A minimum optical phonon frequency of 154.9 cm⁻¹, within 5.0 cm⁻¹, is the target for a search among 11 crystals that contain magnesium. Each candidate is calculated in turn with MACE-MPA-0 in MACE. Values of mean atomic mass, already known, are tabulated for the candidates below.

| candidate | structure | mean atomic mass (u) |
|---|---|---|
| KMg2InS4 | I-42m | 41 |
| MgCd2Ag4Sn | R-3m | 100 |
| MgCr2S4 | spinel | 37 |
| Mg6Te2SeS3 | Pmm2 | 48 |
| Mg4SiGeO8 | C2/m | 23 |
| Mg7Hf | Fm-3m | 44 |
| MgZnHgO3 | P3m1 | 56 |
| MgZnCd2Se4 | Pm | 79 |
| Mg3Mn2Ni | P4/mmm | 40 |
| MgZnAl4Te8 | F-43m | 87 |
| MgZnAl4O8 | F-43m | 23 |

For crystals that contain magnesium, earlier results indicate that the minimum optical phonon frequency is mostly lower where the mean atomic mass is higher. Candidates are chosen accordingly. A value of 56.8 cm⁻¹ is calculated for the first candidate, Mg3Mn2Ni. A lower mean atomic mass is sought because the last value is too low. The candidate Mg4SiGeO8 (23 u) is taken and gives 154.5 cm⁻¹. This crystal is therefore the one sought, and the search ends after two runs.